Target strain normal to the plane for Ga2Ge2Te5 (P-3m1): search over biaxial strain in the (0001) plane

This search targets a strain normal to the plane of −1.0 %, within 0.1 %, for Ga2Ge2Te5 (P-3m1), varying the biaxial strain in the (0001) plane. All runs use r2SCAN+rVV10 in VASP 6.6.1. Calculations are available only at the following settings: -1, -0.5, +0.5 and +1 %.

At −0.5 %, the first run yields 0.5 %. It is known that a crystal that is stretched in a plane usually gets thinner across it. As the value was too high, the search moved to +0.5 %, and the result was −0.4 %. A straight line through the last two runs reaches the target at about +1.17 %. The nearest available setting is +1 %, which gives −1.0 %. This meets the target within the tolerance. In total, three runs were needed.